Calculations with PET-OMat-S in UPET were used to find the pressure at which the mean nearest-neighbour distance of V3Si (Pm-3n) came to 2.387 Å, to within 0.002 Å. Runs were available for 0, 4, 8 and 12 GPa, and only for these.

A first run was made at 0 GPa. It gave 2.420 Å. The result up to this point was too high, and pressure usually brings the atoms closer together. The search accordingly moved to 8 GPa, where the value was 2.387 Å. This was within the tolerance, and the search ended after two runs.